Search over biaxial strain in the (001) plane for a chosen effective hole mass of YScO3 (Pnma)

The task is to find the biaxial strain in the (001) plane at which the effective hole mass of YScO3 (Pnma) reaches 1.018 mₑ, within 0.009 mₑ. Calculations with PBE in VASP answer this. Calculations are available only at 0, +1.5, +3 and +4.5 %.

The starting point is +4.5 %. There the value is 1.154 mₑ.
The first run used an extreme setting. Its value was too high. Only settings on one side remain. The next run uses +3 %. It gives 1.101 mₑ.
A linear estimate from the last two runs puts the target near +0.7 %. The closest setting that can be used is 0 %. The run there gives 0.982 mₑ.
A straight line through the last two runs reaches the target at about +0.9 %. The nearest available setting is +1.5 %. It gives 1.020 mₑ.
The tolerance is met. The search took four runs in total.

For reference, the following table gives every run in the order in which it was made.

| strain (%) | hole mass (mₑ) |
|---|---|
| 4.5 | 1.154 |
| 3 | 1.101 |
| 0 | 0.982 |
| 1.5 | 1.020 |